The band gap of AlGaSbAs (R3m) is to be brought to 0.49 eV, within 0.01 eV, by adjusting the pressure. Each run is a PBE calculation in GPAW. Results can be obtained at 0, 1, 2 and 3 GPa and at no other setting.

The search begins at 0 GPa, which gives 0.27 eV. The search began at the end of the range. That first value was too low. So the remaining settings all lie on one side. Next comes 2 GPa, which gives 0.42 eV. A straight line through the last two runs reaches the target at about 2.9 GPa. The nearest available setting, 3 GPa, gives 0.49 eV. This falls within the tolerance of the target, so the search ends.